This study seeks the biaxial strain in the (001) plane that brings the minimum direct gap of MgZnTe2 (P-4m2) to 1.497 eV, within 0.010 eV, by means of PBEsol calculations with GPAW. The available runs are restricted to settings of 0, +1, +2 and +3 %.

At 0 %, the first result is 1.539 eV. A result that is too high at the outermost setting leaves only one direction open. The subsequent run therefore used +2 %, for which the value was 1.405 eV.

A linear estimate based on the last two runs places the target near +0.6 %. The closest available setting is +1 %, which yields 1.498 eV. With this result inside the tolerance, the search is complete after three runs in total.